Screening crystals that contain arsenic for a target density

Target: a density of 5.00 g/cm³, within 0.09 g/cm³, among 12 crystals that contain arsenic. Candidates are calculated one at a time with GFN1-xTB in tblite.

For each candidate the mean atomic mass is known in advance:

| candidate | mean atomic mass (u) |
|---|---|
| Ga4SbAs4P (Cm) | 73 |
| GaAlAs2 (P1) | 62 |
| Al2GaInAsP3 (Ima2) | 51 |
| GaInAsP (P-4m2) | 73 |
| Al4AsP3 (P6_3mc) | 34 |
| Al2GaAs3 (Imm2) | 58 |
| GaAl3As4 (Pmm2) | 56 |
| Al5InAs2P4 (Cm) | 44 |
| In4AsP3 (P-43m) | 78 |
| Al8AsP7 (P3m1) | 32 |
| In2AsP (Ama2) | 84 |
| Al2InAsP2 (Cm) | 51 |

For crystals that contain arsenic, earlier results indicate that mean atomic masses and densities mostly rise together. Candidates are chosen accordingly.

Al5InAs2P4 is calculated first: 3.26 g/cm³. Below target. Ga4SbAs4P, whose mean atomic mass is higher at 73 u, gives 4.96 g/cm³. This is the crystal that was sought. The search ends.